Calculations with r2SCAN in the unnamed code were used to find the biaxial strain in the (001) plane that brings the in-plane stress of ZnCo6GeC2 (P4/mmm) to -7.498 GPa within 0.800 GPa. Calculations are available only at -1.6, -0.8, +0.8 and +1.6 %.

Starting at -0.8 %, the calculation gives -3.893 GPa. The value obtained so far is too high, and more stretching needs more tensile stress. The search therefore moved to -1.6 %, where the result is -7.942 GPa. With this result inside the tolerance, the search is complete. It required two runs. The setting that would give exactly -7.498 GPa, interpolated between the runs, is about -1.512 %.